Using GLLB-SC in GPAW 26.7.0, runs at several settings of the thickness of a hydrogen-capped film with (11-20) faces are made until the band gap of SiC (wurtzite) lies within 0.1 eV of 5.0 eV. All calculations start from structures relaxed with PBEsol. Calculations are available only at 6.2, 7.7, 9.2 and 10.8 Å.

The first run, at 9.2 Å, gives 4.6 eV. The result is too low. With only one point the direction is unknown, so the next run is at 10.8 Å, giving 4.5 eV. This step was in the wrong direction. Going to 7.7 Å, on the opposite side, gives 5.0 eV. The result lies within the tolerance, so the search stops here.